The aim is to find the biaxial strain in the (0001) plane at which the in-plane stress of Ga2TeSe (R3m) equals -1.918 GPa, within a tolerance of 0.200 GPa. The calculations use PBE+D3(BJ) in VASP. The set of settings at which calculations were possible is limited to -2, -1, +1 and +2 %.

The starting point is +2 %, for which the calculation returns 1.659 GPa.

Given that the present result is too high, and given that more stretching needs more tensile stress, the appropriate next setting is +1 %. It gives 0.856 GPa.

A linear estimate from the last two runs places the target near -2.5 %. The closest setting that can be used is -2 %, and there the value is -2.012 GPa.

This lies within the tolerance around the target of -1.918 GPa, and the search ends after three runs.